I need the thickness of a film with (11-20) faces at which Li4BrCl3 (R-3m) has an electron affinity of 1.770 eV, with a tolerance of 0.007 eV. To find it I ran PBE calculations in VASP at several settings. I can run the calculation at 3.7, 5.6, 7.4 and 9.3 Å and at no other setting.

A first calculation at 3.7 Å yields 1.919 eV. The first run was at the end of the setting range, and its value was too high. With only one direction left, I moved to 5.6 Å, which gave 1.909 eV.

The direction was right, but the step was too short. The next run is at 9.3 Å, with 1.774 eV. The result is within tolerance of the target, so no further runs are needed. Total: three runs.